The question is which of 13 crystals that contain lanthanum has a band gap of 4.3 eV, within 0.2 eV. The band gap is calculated with MS2 in VASP 6.6.1, one candidate at a time. The atomic positions and cell shapes had been optimized beforehand with PBE. The mean atomic mass of each candidate is already known and is listed in the following table.

```
candidate            mean atomic mass (u)
LaGaO3 (R-3c)                       51.33
LaCoPO (P4/nmm)                     61.20
LaAlO3 (I4/mcm)                     42.78
Sr2LaFeO6 (R-3)                     46.60
LaYAl2O6 (I-42m)                    37.78
LiLaPbP2 (Pmmm)                     83.00
La2Ti3ZnO10 (I-4m2)                 40.42
La2AlGaO6 (R-3)                     47.05
La2LuYO6 (Pm)                       63.77
LaAl2BiO6 (R32)                     49.78
LaScAl2O6 (R32)                     33.38
LaYRu4Sb4 (C2/m)                   111.91
LaYAl2O6 (R32)                      37.78
```

The choice was guided by earlier results for crystals that contain lanthanum, in which a higher mean atomic mass usually accompanied a smaller band gap.

For LiLaPbP2, the first crystal calculated, the band gap is 0.0 eV. As the value is below the target, LaScAl2O6 is chosen next for its lower mean atomic mass of 33.38 u, and it gives 4.2 eV. This crystal is therefore the one that was sought, and the search ended there.